Which of 14 films with (100) faces has an ionisation energy of 4.85 eV, within a tolerance of 0.09 eV? To answer this, the ionisation energy is computed for each candidate in turn with RPBE in SIESTA 5.4.2. The crystal structures used in these calculations had previously been relaxed with PBE. Earlier calculations provide the band gap of each candidate, as listed in the following table.

| candidate | crystal structure | film | band gap (eV) |
|---|---|---|---|
| AlGa4P5(100) | I-4m2 | 5.8 Å | 0.55 |
| Ga3As2N(100) | I-4m2 | 3.8 Å | 0.35 |
| Ga2In3As2P3(100) | Imm2 | 6.2 Å | 0.43 |
| Al4GaAs5(100) | Imm2 | 4.1 Å | 2.02 |
| Ga2O3(100) | C2/m | 18.2 Å | 2.05 |
| In5AsP4(100) | Imm2 | 4.2 Å | 1.93 |
| SiO2(100) | C222_1 | 13.1 Å | 1.45 |
| AlGaS3(100) | C2/m | 7.6 Å | 1.35 |
| Al5As4P(100) | Imm2 | 4.0 Å | 2.11 |
| YTaO4(100) | P2_1 | 10.3 Å | 3.08 |
| Ge5C(100) | Imm2 | 3.8 Å | 0.75 |
| Ga2InAs3(100) | I-4m2 | 4.2 Å | 1.36 |
| LiGeBO4(100) | I-4 | 4.6 Å | 3.85 |
| KMgAs(100) | P4/nmm | 11.4 Å | 0.96 |

The choice of candidates rests on earlier findings for films with (100) faces, according to which their band gaps and ionisation energies mostly increase together. The initial candidate, Al5As4P(100), gives a value of 5.49 eV. This result is too high, so a crystal with a smaller band gap is taken next: SiO2(100), whose band gap is 1.45 eV. It gives 6.41 eV. The result for SiO2(100) moved away from the target, contrary to the rule of thumb, which shows that the band gap does not determine the outcome alone. The search continues nonetheless. As the result is too high, Ga2In3As2P3(100) is chosen next, its band gap of 0.43 eV being smaller. It produces 4.86 eV. The result matches the target of 4.85 eV, so this crystal is the one sought, found after three runs.